The runs below search for the pressure that gives Zr2TiGeO8 (Cm) a lattice parameter b of 3.7241 Å, allowing 0.0090 Å either way. They were done with PBEsol in SIESTA 5.4.2. The data set contains runs for 0, 5, 10, 15 and 20 GPa, and for no other settings.

At 0 GPa, the first calculation gives 3.8535 Å. At this point the value is too high. The search continues on the side given by the fact that pressure usually shortens the lattice parameters, which leads to 5 GPa and a result of 3.8097 Å. A straight line through the last two runs reaches the target at about 14.8 GPa. The nearest available setting is 15 GPa, which gives 3.7269 Å. Since this falls within the tolerance, the search is complete.